The task is to find the strain along [1-100] under uniaxial stress that brings the volume per atom of Zn2SeS (R3m) to 22.00 Å³ within 0.01 Å³. To this end, calculations were performed with PBE in VASP. The runs are restricted to 0, +0.75, +1.5 and +2.25 %, and no other settings are available.

The initial run was made at +0.75 % and produced 21.93 Å³.

It is established that stretching a crystal usually gives it more volume. Given that the value so far is too low, the next setting to examine is +1.5 %, and its result is 22.00 Å³. This lies within the tolerance of the target, and the search is concluded after two runs.